We want to find the pressure at which MgTi2O5 (Cmcm) has a lattice parameter b of 9.599 Å, give or take 0.008 Å. The runs use PBEsol in ABINIT 10.8.3. The settings available for a run are 0, 3, 6 and 9 GPa, and nothing in between.

The first run, at 0 GPa, gives 9.707 Å. The result so far is too high. Since pressure usually shortens the lattice parameters, the next run moves to 6 GPa, which gives 9.599 Å. That is close enough to 9.599 Å, and the search ends after two runs.